One by one, 9 crystals of space group P4/mmm can be calculated with PET-MAD-S 1.6 in UPET 0.3.1. The question is which of them has a volume per atom of 18.96 Å³, within 0.90 Å³. We already have the mean atomic mass of each crystal, as listed here.

| candidate | mean atomic mass (u) |
|---|---|
| LiAs | 40.93 |
| ZrInN2 | 58.51 |
| HgSnPb2Te4 | 155.51 |
| MgScAg2 | 71.25 |
| LuIn2Ge | 119.31 |
| GaTlAs2 | 105.99 |
| CsGeI2Cl | 98.96 |
| K2SnPbI6 | 116.55 |
| CsGeI2Br | 107.85 |

A pattern from earlier results for crystals of space group P4/mmm helps here: those whose mean atomic mass is higher mostly have a volume per atom that is larger.

We begin with CsGeI2Cl. Its volume per atom comes out as 37.56 Å³.

The result is too high. Aiming lower, we pick a candidate with a lower mean atomic mass, namely ZrInN2 with 58.51 u, and obtain 12.45 Å³.

The last two results, taken along a straight line, suggest a mean atomic mass of about 69.00 u. Among the remaining candidates, MgScAg2 with 71.25 u lies closest. Its result is 19.31 Å³.

That is close enough to the target to end the search, after three runs, with this crystal.